Among 9 crystals of two elements, a crystal is sought whose c-axis Drude plasma energy lies within 0.200 eV of 1.402 eV. The c-axis Drude plasma energy is obtained candidate by candidate from optB88-vdW calculations in SIESTA. For each candidate, the Fermi velocity has been determined in earlier calculations. These values are as follows.

| candidate | mean Fermi velocity (×10⁵ m/s) |
|---|---|
| CuAg (WC type) | 11.67 |
| Ag2Pt (CdI2 type) | 8.65 |
| Cu2Pt (CdI2 type) | 8.44 |
| ZrH2 (I4/mmm) | 4.16 |
| AgPd (WC type) | 6.41 |
| TaAl (P4/mmm) | 5.97 |
| NbS2 (R-3m) | 4.11 |
| CaSi2 (R-3m) | 4.13 |
| TaS2 (R-3m) | 4.93 |

For crystals of two elements, a higher Fermi velocity has mostly been accompanied by a higher c-axis Drude plasma energy in earlier results. This relation is used to direct the search. The first candidate is TaAl, whose c-axis Drude plasma energy comes out as 6.292 eV. As the value is too high, the search moved to a lower Fermi velocity, taking NbS2 (4.11 ×10⁵ m/s). The outcome was 1.348 eV. This identifies the crystal sought, and no further candidates need to be examined.